Which of 13 crystals of three elements has a density of 5.786 g/cm³, within 0.200 g/cm³? Candidates are calculated one by one, using PBEsol in VASP 6.6.1.

Known values of mean atomic mass for the candidates are as follows.

| candidate | mean atomic mass (u) |
|---|---|
| HfZn5Ni (P4/mmm) | 80.58 |
| PdRuSi4 (R-3m) | 53.30 |
| Ni4PtGe (P-6m2) | 83.75 |
| TaVSi4 (C2/m) | 57.37 |
| CaPbO2 (Pmma) | 69.82 |
| Y2Ga3N5 (Immm) | 45.70 |
| Al2SbP (R-3m) | 51.67 |
| BaSeO3 (P2_1/m) | 52.86 |
| ZrNb7N8 (Pmmm) | 53.35 |
| Cr2SeS (P3m1) | 53.76 |
| LaAl3O6 (P3m1) | 31.59 |
| NbZn2Ni9 (P4/mmm) | 62.66 |
| Al2NiRu (I4/mmm) | 53.43 |

Earlier results for crystals of three elements show that those with a higher mean atomic mass mostly have a higher density. This guides the choice of candidates.

First candidate: Al2NiRu, giving a density of 7.115 g/cm³.

Being too high, this points towards a lower mean atomic mass. The candidate Al2SbP, with a mean atomic mass of 51.67 u, gives 4.439 g/cm³.

This is below the target, so a crystal with a higher mean atomic mass was chosen next: ZrNb7N8, whose mean atomic mass is 53.35 u. It gives 8.325 g/cm³.

The value exceeds the target. We therefore moved to BaSeO3, whose mean atomic mass is lower at 52.86 u, and obtained 5.155 g/cm³.

The value falls short of the target. We therefore moved to PdRuSi4, whose mean atomic mass is higher at 53.30 u, and obtained 5.799 g/cm³.

This crystal meets the requirement, and no further candidates need checking.